**A search over crystals that contain cadmium for a target effective electron mass**

The goal is an effective electron mass of 0.281 mₑ, within 0.010 mₑ. The candidates are 10 crystals that contain cadmium. We compute them one by one using PBEsol in SIESTA. Earlier calculations already give the minimum direct gap for each candidate. The table shows them.

| candidate | structure | minimum direct gap (eV) |
|---|---|---|
| Cs4CdPb3Br12 | Im-3m | 2.305 |
| Li4CdP2 | R-3m | 1.375 |
| ZnIn4CdSe8 | C2 | 0.855 |
| Mg2ZnCdO4 | Pm | 1.406 |
| Zn3CdSe2S2 | P3m1 | 1.483 |
| Mg3CdS4 | P-43m | 2.662 |
| K4CdAs2 | R-3m | 0.784 |
| MgSc4CdO8 | F-43m | 3.535 |
| CaZnCd2O4 | Amm2 | 0.646 |
| La2CdSiO6 | R-3 | 4.080 |

Earlier results give us a hint for crystals that contain cadmium. Those with a larger minimum direct gap mostly have a larger effective electron mass as well. We let this guide the choice.

Take La2CdSiO6 first. It gives 0.620 mₑ. The value is above the target. Next comes a crystal with a smaller minimum direct gap: Zn3CdSe2S2, at 1.483 eV. Its result is 0.125 mₑ. Use the last two results for a linear estimate. It gives a minimum direct gap near 2.301 eV. The best match left is Cs4CdPb3Br12, at 2.305 eV, which gives 0.276 mₑ. That result falls inside the tolerance. The search ends here with this crystal, after three runs.